## A search among crystals that contain silicon for a chosen density

The question was which of 8 crystals that contain silicon had a density of 6.0 g/cm³, within 0.2 g/cm³. The density was calculated with RPBE in SIESTA, one candidate at a time.

Already known for all candidates was the mean atomic mass, as shown in the following table.

| candidate | mean atomic mass (u) |
|---|---|
| Ta2SiGe3 (Amm2) | 101.31 |
| ZrVSiGe (Pm) | 60.72 |
| HfSi2SnO8 (Immm) | 40.11 |
| HfSiSnO6 (P2) | 46.81 |
| Si2GeO6 (C2) | 24.98 |
| PdPtSi2 (Pm) | 89.42 |
| Ni3RuSi8 (Cmmm) | 41.82 |
| SiGe2 (fluorite) | 57.78 |

The selection was guided by earlier results for crystals that contain silicon, in which the density was mostly higher where the mean atomic mass was higher. A first calculation, for SiGe2, gave a density of 4.6 g/cm³. Since the result was too low, the search moved to ZrVSiGe, a crystal with a higher mean atomic mass of 60.72 u. Its value was 6.0 g/cm³. This crystal was therefore the one sought, and the search ended after two runs.